Screening crystals that contain zirconium for a given formation energy

We search 11 crystals that contain zirconium for a formation energy of -3.0075 eV/atom, within 0.0800 eV/atom. Each candidate is calculated in turn with SevenNet-l3i5 in SevenNet 0.13.0. The table below gives the mean nearest-neighbour distance of every candidate. These values come from earlier calculations.

| candidate | mean nearest-neighbour distance (Å) |
|---|---|
| Zr2HfTiS6O2 (C2) | 2.2168 |
| Zr4GeO10 (R-3m) | 2.1594 |
| Sr3Zr2SnO9 (P4/mmm) | 2.2447 |
| ZrO2 (P4_2/mnm) | 2.1309 |
| ZrHfN (P-42_1m) | 2.2487 |
| ZrRuN2 (P-3m1) | 2.2586 |
| SrZrAl2O6 (R32) | 1.9735 |
| Zr2CN (P-6m2) | 2.3234 |
| Zr4C3N (R-3m) | 2.3262 |
| ZrHf2TiSe8 (P-42m) | 2.6340 |
| Zr3GeO8 (P2/m) | 2.0332 |

Among crystals that contain zirconium, earlier results link a larger mean nearest-neighbour distance to a higher formation energy in most cases. This guides the search.

We start with Zr3GeO8. The calculated formation energy is -2.8311 eV/atom. This is too high. So a crystal with a smaller mean nearest-neighbour distance is next: SrZrAl2O6, with a mean nearest-neighbour distance of 1.9735 Å. It gives -2.9724 eV/atom. This is the crystal that was looked for. The search took two runs.